We determine the share of Si replaced by Ge at which the refractive index of Si3N4 (Fd-3m) reaches 2.56 within 0.02, using PBEsol calculations in VASP. The accessible settings are limited to 0, 33.3, 66.7, 83.3 and 100 %.

We start at 100 % and obtain 2.62.

Here the first setting, taken from one end of the range, gave too high a result. Consequently, the search moves to 83.3 %, which gives 2.56. This value is within the tolerance, and the search stops here after two runs.